AlSb (zinc blende): minimum direct gap controlled by shear strain between [001] and [110]

The minimum direct gap of AlSb (zinc blende) is to be brought to 0.98 eV, within 0.01 eV, by varying the shear strain between [001] and [110]. Each run is a PBE calculation in VASP. Only the settings 0, +1.8, +3.6 and +5.4 % are available for runs.

The first run, at +3.6 %, gives 1.09 eV. This is too high, and one run does not show which way to go. A second run at +5.4 % gives 0.98 eV. The result is close enough to 0.98 eV, and the search is complete after two runs.